Calculations with r2SCAN in GPAW 26.7.0 are used to find the strain along [100] under uniaxial stress at which Si3Sn (P-4m2) has a volume per atom of 23.090 Å³, to within 0.020 Å³. The choice is limited to -2.4, -1.6, -0.8 and 0 %, because runs were possible only at these settings.

At 0 %, the first calculation gives 23.431 Å³.

Up to this point the value was too high. It is known that stretching a crystal usually gives it more volume, so the search moved to -0.8 % and obtained 23.321 Å³.

A linear estimate based on the last two runs points to about -2.48 %. We therefore run at -2.4 %, the closest available setting, and obtain 23.096 Å³.

This is within the tolerance, so the search ended after three runs.